# Searching crystals of three elements for a target effective hole mass

Find one of 10 crystals of three elements whose effective hole mass is 0.8 mₑ, within 0.1 mₑ. You compute the candidates one after another using vdW-DF-cx in VASP. The crystal structures were relaxed with PBE before these calculations.

Previous calculations supply the band gap of all candidates, listed below.

```
candidate,band gap (eV)
K4NaCl5 (C2/m),5.12
Zn4BeTe5 (I-4m2),1.35
MgGeO2 (C2/m),2.42
MgZnO2 (Cm),1.89
Zn3Te2Se (Cmc2_1),0.88
HfSiC2 (P6_3mc),1.02
Al5As2P3 (Imm2),1.41
PbTiO3 (P4mm),1.91
Mg2Zn3O5 (R3m),1.31
Zn4BeS5 (I-4m2),2.35
```

For crystals of three elements, previous calculations show that band gap and effective hole mass mostly rise together. A larger band gap thus points to a larger effective hole mass, and we choose accordingly.

First you compute Al5As2P3 and get 0.3 mₑ.

That is too low, so the next candidate has a larger band gap: MgGeO2, with 2.42 eV. It gives 1.5 mₑ.

A linear estimate from the last two results points to a band gap near 1.83 eV. The closest remaining candidate is MgZnO2 (1.89 eV), which yields 0.9 mₑ.

That matches the target of 0.8 mₑ, and the search ends after three runs.